I want to find which of 12 crystals of space group R-3m has a band gap of 3.044 eV, within 0.200 eV. I calculate the band gap for one candidate at a time with HSE06 in VASP. Before these runs, the structures were relaxed with PBEsol. I list the known mean atomic mass of every candidate here:

```
candidate   mean atomic mass (u)
Si3Ge3N8                   29.59
Ni3Pb2Se2                 106.92
NiO                        37.35
Co3Ge2S2                   55.17
YSc2InN4                   43.71
Y2ScInN4                   49.20
CsInS2                     77.96
ScGaN2                     35.67
Cu3AgO2                    55.08
Cs3RbO2                    86.03
Cs2LiScCl6                 53.04
Na5BrCl4                   33.67
```

For crystals of space group R-3m, earlier results suggest that when the mean atomic mass is higher, the band gap is mostly smaller. That guides my next pick.

1. Starting with Cu3AgO2, I get a band gap of 1.921 eV.
2. Below target. Next candidate: YSc2InN4, mean atomic mass 43.71 u, which is lower. It gives 1.718 eV.
3. With YSc2InN4 the result got further from the target, so the mean atomic mass alone does not decide it. To bring the value up I chose Si3Ge3N8, whose mean atomic mass of 29.59 u is lower. Its result is 3.027 eV.

Si3Ge3N8 comes out at 3.027 eV, which meets the target of 3.044 eV.